Which of 12 crystals of space group P2/m has a Debye temperature of 256 K, within 10 K? Runs with PET-OMat-S in UPET test one candidate at a time.

Known values of volume per atom from earlier calculations are given in the table for each candidate.

```
candidate    volume per atom (Å³)
MnCoSb4                    20.690
HfTiNb2N4                  10.868
Hf4Si3Ge                   18.117
Sc2AlInN4                  11.177
Ge3C                       18.091
Co4NiCu2Ir                 11.702
ZrHf2C2N                   12.426
Sc4Fe3CoRh4                15.434
Al2NiCu                    12.982
CrMoC2S2                   13.428
FeCoPd2                    13.617
FeRuTe2Se2                 20.071
```

For crystals of space group P2/m, earlier results link volume per atom and Debye temperature. A larger volume per atom mostly comes with a lower Debye temperature. The choice below follows this.

First candidate: Sc4Fe3CoRh4. Its Debye temperature comes out at 371 K.

This is too high. The next choice is Hf4Si3Ge, whose volume per atom is larger, at 18.117 Å³. It gives 255 K.

It meets the target of 256 K within the tolerance. The search stops after two runs.